Using PBEsol in VASP, we look for the pressure that brings the mean nearest-neighbour distance of CoPtO2 (R-3m) to 1.885 Å, within 0.001 Å. Here the calculation accepts only a few settings, namely 0, 5, 10 and 15 GPa.

We begin at 0 GPa, which gives 1.913 Å. The last value is too high, and pressure usually brings the atoms closer together. So we step to 10 GPa, where the calculation returns 1.894 Å. The last two runs, joined by a straight line, put the target at about 14.7 GPa. We take 15 GPa as the nearest setting and find 1.885 Å. The result matches 1.885 Å within the tolerance, which ends the search.